A worked search: formation energy across crystals that contain zirconium

Which of 15 crystals that contain zirconium has a formation energy of −1.6649 eV/atom, to within 0.1000 eV/atom? We calculate the formation energy for one candidate at a time, using PBEsol in VASP 6.6.1. Earlier calculations provide the following values of the volume per atom for the candidates.

```
candidate    structure  volume per atom (Å³)
ZrHf2PdSi4          Pm                  16.5
ZrHfSi2O8          I-4                   9.7
MgZrAl2O6         Imm2                   9.5
BaSrZrHfO6          Cm                  14.0
Zr2Ta2Si3Ge         Pm                  16.8
Zr3CN              R3c                  14.6
ZrNbSi2O8        P-4m2                   9.9
Ba2ZrTiO6       P4/mmm                  13.7
Zr6CN5            P2/m                  12.0
Ce3ZrO8          Pm-3m                  12.5
CaZrN2            R-3m                  13.0
ZrTiSi2           Pmmn                  16.2
ZrTiMoN3          P3m1                  10.3
ZrGeSnC           P3m1                  19.5
ZrTi2N            Cmmm                  14.7
```

Earlier results for crystals that contain zirconium show that those with a larger volume per atom mostly have a higher formation energy. We use this to guide our choice.

We start with Zr6CN5, whose formation energy comes out as −1.8191 eV/atom. Too low. Following the rule of thumb, we move to a larger volume per atom and try Ce3ZrO8 (12.5 Å³), which gives −3.5164 eV/atom. The result for Ce3ZrO8 has moved away from the target, against the rule of thumb, so volume per atom is not all that counts. We carry on with the search. Since the value is too low, we look for a larger volume per atom. Zr2Ta2Si3Ge has 16.8 Å³, and its result is −0.4376 eV/atom. Using a linear estimate from the last two results, the target should lie at a volume per atom of about 15.1 Å³. The nearest candidate left is ZrTi2N, at 14.7 Å³, which gives −1.1194 eV/atom. The last two results define a straight line that reaches the target at a volume per atom of about 13.0 Å³. CaZrN2, with 13.0 Å³, is the closest of the remaining crystals, and it gives −1.6941 eV/atom. This is within the tolerance, so this crystal is the one we were looking for.